For NiAs2O6 (P-31m), we seek the biaxial strain in the (0001) plane that brings the band gap to 2.3 eV, allowing a deviation of 0.1 eV. The values come from VASP calculations with LDA+U. Before these calculations, all structures were relaxed with PBE. Calculations are available at -1, 0, +1 and +2 % and at no other settings.

The first run, at 0 %, gives 2.0 eV. With only one value, and that one below the target, the direction of the next step is not yet known. A run at -1 % is therefore added, giving 2.3 eV. With this result inside the tolerance, the search stops here, having taken two runs.